Using Quantum ESPRESSO and PBE+D2, we sought the pressure at which the density of MoTeS (R3m) comes to 7.143 g/cm³, with a tolerance of 0.020 g/cm³. Runs are available only at 0, 1, 2 and 4 GPa.

Starting at 0 GPa, we obtain 6.686 g/cm³. So far the result is too low, and pressure raises the density. The search therefore moves to 2 GPa, with 6.924 g/cm³. A straight line through the last two runs reaches the target near 3.8 GPa. The nearest available setting, 4 GPa, gives 7.148 g/cm³. That matches 7.143 g/cm³ within tolerance, so the search stops here, after three runs.

The table lists every run above in order.

| pressure (GPa) | density (g/cm³) |
|---|---|
| 0 | 6.686 |
| 2 | 6.924 |
| 4 | 7.148 |